**How the thickness of a film with (001) faces must be set to reach the wanted surface energy in NiSi (P2_13)**

Task: determine the thickness of a film with (001) faces for which the surface energy of NiSi (P2_13) equals 0.79 J/m² to within 0.01 J/m², using PBE calculations in GPAW 26.7.0. Only 4.5, 6.8, 9 and 11.3 Å may be used as settings for the runs.

Run 1 at 9 Å: 0.81 J/m². The value is above the target. With a single run the direction is unknown, so we try 4.5 Å, which gives 0.92 J/m². That was the wrong way. Going to the other side, at 11.3 Å, gives 0.79 J/m². That is close enough to the target, so we stop here.